Picking out one of the films that contain nitrogen by its band gap

The search covers 10 films that contain nitrogen, looking for a band gap of 3.0 eV within 0.1 eV, and each candidate is calculated individually with r2SCAN in the unnamed plane-wave code.

Here are the values of mean nearest-neighbour distance for the candidates, all from earlier calculations:

```
candidate      crystal structure    film  mean nearest-neighbour distance (Å)
YSc4N5(100)                 C2/m  18.8 Å                               2.1680
AlN(110)             zinc blende   6.2 Å                               1.8173
ZrN(110)               rock salt  19.3 Å                               2.2440
ZrHfN(100)                  Cmmm   7.5 Å                               2.2121
HfTi4N4(001)                I4/m   8.4 Å                               2.0489
ZrMoN2(11-20)              P-6m2   6.0 Å                               2.0578
Ta3CN2(010)                   Cm   7.4 Å                               2.1256
YScN2(010)                  C2/m   8.3 Å                               2.1849
AlGaPN(11-20)                R3m   6.9 Å                               1.9194
BN(110)              zinc blende  11.5 Å                               1.5278
```

Earlier results for films that contain nitrogen show that those with a larger mean nearest-neighbour distance mostly have a smaller band gap, which helps guide the choice of the next candidate.

For the first candidate, Ta3CN2(010), the calculated band gap is 0.0 eV. The result is too low, so a crystal whose mean nearest-neighbour distance is smaller comes next. That is BN(110) (1.5278 Å), which gives 3.1 eV. This is the crystal we were looking for, so the search stops here.